### Determination of the biaxial strain in the (001) plane that gives Mn2Cd4Te3Se3 (Pm) a prescribed volume per atom

The volume per atom of Mn2Cd4Te3Se3 (Pm) depends on the biaxial strain in the (001) plane. The setting at which it reaches 29.0 Å³, within 0.1 Å³, is located here by calculations with PET-OMat-S+D3(BJ) in UPET 0.3.1. Calculations can be performed only at the following settings: -3.6, -2.4, -1.2 and 0 %.

Starting at 0 %, one obtains 30.1 Å³. The value obtained so far is too high. Since stretching a crystal usually gives it more volume, the next run is made at −2.4 %, which gives 29.4 Å³. A straight line through the last two runs reaches the target at about −3.8 %. The nearest available setting is −3.6 %, which gives 29.0 Å³. The result is thus close enough to the target, and the search is complete after three runs.